The task is to find the strain along [010] under uniaxial stress at which the uniaxial stress of In4Au (C2/m) reaches 0.261 GPa, within 0.050 GPa. We answer it with PBEsol calculations in VASP. Calculations are available only at -1.6, -0.8, +0.8 and +1.6 %, so the answer has to be chosen from among these settings.

A first calculation at +1.6 % yields 0.407 GPa. We know that more stretching needs more tensile stress. With the value so far too high, this tells us to continue with -0.8 %, and that run yields -0.353 GPa. Taking the last two runs as points on a straight line puts the target at roughly +1.14 %. Running at +0.8 %, as near to that as the settings allow, gives 0.290 GPa. This is within the tolerance, so the search ends here after three runs.